Using LDA in VASP, I searched for the pressure at which InP (zinc blende) has a longitudinal speed of sound of 5.09 km/s, within 0.01 km/s. Keep in mind that calculations could only be done for 0, 2, 4 and 6 GPa.

A first run at 0 GPa yields 4.88 km/s. With the first run at the end of the range already too low, the search could only move one way. Running 2 GPa gave 4.99 km/s. Drawing a straight line through the last two points puts the target near 3.8 GPa. At 4 GPa, the closest setting available, the result is 5.09 km/s. That matches 5.09 km/s within tolerance, so the search is done.